### Adjusting the density of Ta (bcc) by varying the biaxial strain in the (001) plane

Here the aim is to adjust the biaxial strain in the (001) plane until the density of Ta (bcc) comes within 0.020 g/cm³ of 16.617 g/cm³. Each run is a calculation with EAM in LAMMPS 22 Jul 2025. The available settings are limited to -1.5, -0.75, 0, +0.75 and +1.5 %, and the answer must be sought among these.

A first calculation is made at 0 %. The result is 16.661 g/cm³. The value so far is too high. We know that stretching a crystal usually lowers its density, so the next setting to try is +1.5 %. It gives 16.461 g/cm³. Since the results at 0 % and +1.5 % enclose the target, the next run is at +0.75 %, between the two. The result is 16.563 g/cm³. At this stage we have tried the neighbouring settings 0 % and +0.75 %. The target of 16.617 g/cm³ lies between their results, but neither falls within the tolerance, so the search stops here. The nearest result belongs to 0 % and equals 16.661 g/cm³. A linear estimate places the target at roughly +0.34 %.

For reference, every run from the preceding steps is collected in the following table, in the order of execution.

```
strain (%),density (g/cm³)
0,16.661
1.5,16.461
0.75,16.563
```